Finding the thickness of a film with (0001) faces that gives AlN (P6_3/mmc) a chosen minimum direct gap

We want the minimum direct gap of AlN (P6_3/mmc) to come to 3.263 eV, give or take 0.030 eV, by changing the thickness of a film with (0001) faces. Each run is a calculation with PBE in VASP. Only the following settings are available for runs: 6.3, 10.4, 14.6 and 18.8 Å.

We begin at 10.4 Å and obtain 3.477 eV.

This is too high, and one run cannot tell us which way to go. A second run at 14.6 Å gives 3.275 eV.

The value falls within the tolerance, so no further runs are needed. In all, the search took two runs.